The question is at which pressure the volume per atom of MgZn2O3 (P3m1) reaches 11.020 Å³, within 0.050 Å³. Calculations with rigid-ion Morse in LAMMPS 22 Jul 2025 provide the answer. Calculations are available only at 0, 4, 8, 12 and 16 GPa, so the search is confined to these settings.

At 4 GPa, the initial run yields 11.494 Å³.

It is known that pressure lowers the volume per atom. As the result so far was too high, the search continued with 12 GPa, yielding 10.998 Å³.

This is close enough to the target of 11.020 Å³, and the search ended after two runs.